Calculations with PBE+D3(BJ), performed in SIESTA, are used to locate the biaxial strain in the (0001) plane at which In5BiSb4 (R3m) has a mean nearest-neighbour distance of 2.8590 Å, within 0.0007 Å. Within this study, a crystal can be computed at 0, +0.8, +1.6 and +2.4 % only.

An initial run is made at +0.8 %, and it gives 2.8548 Å. It is well established that stretching a crystal usually moves its atoms apart. As the current result was too low, the setting +1.6 % was the sensible next choice, and it returned 2.8593 Å. This meets the target within the tolerance, and two runs were needed in all.